For La2NCl3 (Ibam), the minimum direct gap should come to 3.380 eV, within 0.007 eV. Calculations with PBEsol in VASP determine the biaxial strain in the (001) plane needed. Calculations are available only at the following settings: -0.5, 0, +0.5 and +1 %.

At 0 %, the result is 3.284 eV. The result falls short of the target. A second run at −0.5 %, needed to find the direction, yields 3.235 eV. From the last two runs, a linear estimate gives about +0.98 %. The closest available setting, +1 %, yields 3.375 eV. Here the result meets the tolerance, and the search ends.